Calculations with HSE06@PBE, performed in GPAW 26.7.0, are used to locate the biaxial strain in the (001) plane at which ZrSnPb2O6 (Pm) has a minimum direct gap of 3.803 eV, within 0.010 eV. The atomic positions and cell shapes come from a prior relaxation at the r2SCAN level. Calculations are available only at the following settings: -0.75, 0, +0.75 and +1.5 %.

The first run, at +0.75 %, gives 3.713 eV. The result is too low. To learn which way the value moves, a second calculation is made at -0.75 %, which returns 3.902 eV. The two latest results, joined by a straight line, suggest about +0.04 %. At 0 %, the closest available value, the calculation gives 3.806 eV. This meets the target within the tolerance, and three runs were needed in all.